Setting the mean nearest-neighbour distance of SrLa2Sn3O9 (P-3m1) by adjustment of pressure

The objective is a mean nearest-neighbour distance of 2.193 Å for SrLa2Sn3O9 (P-3m1), to within 0.002 Å, by adjusting the pressure. Each run is a PET-OMat-S calculation in UPET. Calculations are available only at the following settings: 0, 2.5, 5 and 10 GPa.

An initial run is made at 0 GPa and gives 2.225 Å. At this stage the result is too high. It is known that pressure usually brings the atoms closer together. The search therefore moves to 5 GPa, where the value is 2.207 Å. Drawing a straight line through the two most recent results gives an estimate of about 8.9 GPa. At 10 GPa, the nearest setting available, the value is 2.192 Å. This satisfies the tolerance, and the search is concluded.